This entry determines, by calculations with PET-OMat-S in UPET, the biaxial strain in the (001) plane that brings the strain normal to the plane of Ni2Pt2Si3Ge (P4mm) to -1.39 % within 0.20 %. Only the settings -2, -1, +1 and +2 % may be used for the runs.

The search begins at -1 %, which gives 0.88 %.

The search has so far produced a value that is too high. Because a crystal that is stretched in a plane usually gets thinner across it, it proceeds to +1 %, where the result is -0.77 %.

Linear estimation from the last two runs suggests +1.8 %. Taking the nearest available setting, +2 %, one obtains -1.44 %.

That result lies within the tolerance, and the search is complete.